### Screening of crystals that contain gallium by band gap

Calculations with HSE06+D3(BJ) in VASP 6.6.1 were made, one candidate at a time, to find which of 15 crystals that contain gallium had a band gap of 1.403 eV within 0.060 eV. The structures used here came from an earlier relaxation with PBE+D3(BJ).

The candidates, with their mean atomic mass as already known:

```
candidate              mean atomic mass (u)
Li2AlGaI8 (I-42m)                      93.8
GaInSeS (Pm)                           73.9
Ga3InTeSe3 (P3m1)                      86.1
GaSe (P6_3/mmc)                        74.3
Ga2SeS2 (P-3m1)                        56.5
Al3GaIn4Se4S4 (Pm)                     65.9
AlGa2In9Te3Se9 (P31m)                  95.6
LiGaI4 (P-4m2)                         97.4
Ga3InTe4 (P3m1)                       104.3
Ga3InTe2Se2 (P3m1)                     92.1
GaSe (P6_3mc)                          74.3
Ga3InSe4 (Pm)                          80.0
GaSe (R3m)                             74.3
AlGaIn2Se2S2 (Pm)                      68.6
GaInSe2 (Pm)                           85.6
```

Among crystals that contain gallium, earlier results had shown that the band gap was mostly smaller where the mean atomic mass was higher. The candidates were picked with this in mind.

GaInSe2 came first and gave a band gap of 1.221 eV. Being too low, the result pointed to a lower mean atomic mass. GaSe (P6_3/mmc) (74.3 u) was calculated next and gave 1.718 eV. Drawing a straight line through the last two results gave a mean atomic mass of about 81.5 u. Ga3InSe4, at 80.0 u, was closest among those left and gave 1.386 eV. The crystal sought had been found, after three runs.